Which of 9 crystals that contain lithium has a formation energy of -1.50 eV/atom, within 0.04 eV/atom? We calculate the formation energy for one candidate at a time with SevenNet-0+D3(BJ) in SevenNet.

For each candidate, earlier calculations supply the mean nearest-neighbour distance, shown in the table that follows.

| candidate | structure | mean nearest-neighbour distance (Å) |
|---|---|---|
| NaLi3Ta2Nb2O12 | Cm | 1.912 |
| Li3PS4 | I-42m | 2.183 |
| Li3PSe2S2 | Fmm2 | 2.233 |
| Li3PSe4 | I-42m | 2.335 |
| Li2Ge2O5 | Ccc2 | 1.785 |
| Li3PSeS3 | Cm | 2.199 |
| LiInBr4 | Cmmm | 2.673 |
| LiInO2 | P4_12_12 | 1.972 |
| LiScBr4 | Cmmm | 2.634 |

Among crystals that contain lithium, a larger mean nearest-neighbour distance mostly goes with a higher formation energy, according to earlier results. The search uses this to choose among the candidates. The first candidate is Li3PSe4, with a formation energy of -0.76 eV/atom. This is too high, so the next candidate has a smaller mean nearest-neighbour distance: LiInO2, at 1.972 Å. It gives -1.76 eV/atom. This is too low, so the next candidate has a larger mean nearest-neighbour distance: Li3PSeS3, at 2.199 Å. It gives -0.96 eV/atom. The result lies above the target. We move to a smaller mean nearest-neighbour distance and take Li3PS4 (2.183 Å), which yields -1.03 eV/atom. No untried candidate has mean nearest-neighbour distance between 1.972 Å and 2.183 Å, which is where the results and the search rule place the wanted crystal. The search therefore ends here. The closest value comes from LiInO2, with -1.76 eV/atom.